A search of crystals that contain potassium for a given band gap

Calculations with r2SCAN+D3(BJ) in VASP are used to search 13 crystals that contain potassium for one with a band gap of 1.72 eV, within 0.20 eV. Only one candidate is calculated at a time. The calculations were performed on structures previously relaxed with PBEsol. The mean atomic mass of each candidate is already known and is listed below.

```
candidate     structure  mean atomic mass (u)
K4ZnP2             R-3m                    41
KLaF4             P-6m2                    42
K2S        antifluorite                    37
KSbO3             Fd-3m                    42
KInH2O2              C2                    31
K5AgTe3           P-62m                    76
Rb3KBi8           P-4m2                   164
RbK3Bi8           P-4m2                   156
KBi2           I4_1/amd                   152
KMg2BO3F2           R32                    21
KSbO3               R-3                    42
K5Br2Cl3           Immm                    46
KAg2SbTe4         I-42m                   111
```

Among crystals that contain potassium, a higher mean atomic mass has mostly been found to go with a smaller band gap. The choice of candidates is guided accordingly.

The search is begun with KLaF4, for which 5.43 eV is obtained. As the result is too high, KBi2 is taken next, its mean atomic mass of 152 u being higher. The calculation gives 0.00 eV. If the last two results are joined by a straight line, the target corresponds to a mean atomic mass of roughly 117 u. Among those not yet calculated, KAg2SbTe4 (111 u) is nearest, and the result is 0.37 eV. A value below the target calls for a crystal with a lower mean atomic mass. The choice falls on K5AgTe3 (76 u), which yields 1.61 eV. Since the target of 1.72 eV is met within the tolerance, this crystal is taken as the answer.